The task is to find a crystal with a formation energy of −0.96 eV/atom, within 0.10 eV/atom, among 14 crystals that contain tantalum. Each candidate is calculated separately with LDA in VASP. Earlier calculations give the mean nearest-neighbour distance of every candidate. These values are collected in the following table.

| candidate | mean nearest-neighbour distance (Å) |
|---|---|
| TaCo (WC type) | 2.59 |
| ZrTa2C3 (I4/mmm) | 2.22 |
| Ta2GeSnC2 (P3m1) | 2.16 |
| LuScTa2O8 (I-4m2) | 1.89 |
| TaSiSb (P4/nmm) | 2.67 |
| TaAlSn2O6 (P4/mmm) | 2.04 |
| Ta4Se7O (P3m1) | 2.49 |
| NaTaNbCuO6 (R3) | 1.97 |
| TaNbCN (P3m1) | 2.22 |
| TaNbN2 (P2/m) | 2.15 |
| TiTaCrC (P-3m1) | 2.25 |
| TaWMoAs2P (Cm) | 2.50 |
| TaNbP2 (P4/mmm) | 2.50 |
| TaNbAl2O8 (I-4m2) | 1.77 |

For crystals that contain tantalum, previous results link the two properties. A larger mean nearest-neighbour distance usually comes with a higher formation energy. This guides the choice.

We begin with TaAlSn2O6, which gives −2.51 eV/atom.

This is too low, so a crystal with a larger mean nearest-neighbour distance comes next. It is Ta4Se7O, with a mean nearest-neighbour distance of 2.49 Å, and it gives −1.00 eV/atom.

With this result the target is met within the tolerance. This crystal is the answer, and the search took two runs.